# Solution: choosing the thickness of a film with (10-11) faces that gives Fe2Ni (CdI2 type) its wanted net spin moment per atom

The task is to find the thickness of a film with (10-11) faces at which Fe2Ni (CdI2 type) has a net spin moment per atom of 2.01 μB, within 0.01 μB. The runs use PBE in SIESTA 5.4.2. The crystal structures were relaxed beforehand with another method, PBEsol. Only the following settings are available: 4, 5.9, 7.9 and 9.9 Å.

The first run, at 4 Å, gives 2.11 μB. Result of the first run: too high, at an extreme setting. That leaves the settings on one side only. Next: 7.9 Å, which gives 2.03 μB. Since the last step helped but fell short, 9.9 Å comes next. It gives 2.01 μB. The search therefore ends here, after three runs, with a result close enough to 2.01 μB.